At which biaxial strain in the (110) plane does the band gap of SnO2 (rutile) reach 0.429 eV, within 0.030 eV? We answer this with a series of PBEsol calculations in VASP. Because the runs could be performed only at 0, +1.2, +2.4 and +3.6 %, the search for the wanted value is restricted to these settings.

A first calculation at 0 % gives 0.877 eV.

With the first run at a limit of the range and its value too high, the search could move in one direction only. It turned next to +1.2 %, and the result was 0.645 eV.

A straight line through the last two runs reaches the target at about +2.3 %. The nearest available setting is +2.4 %, which gives 0.416 eV.

The result falls within the tolerance, which ends the search after three runs.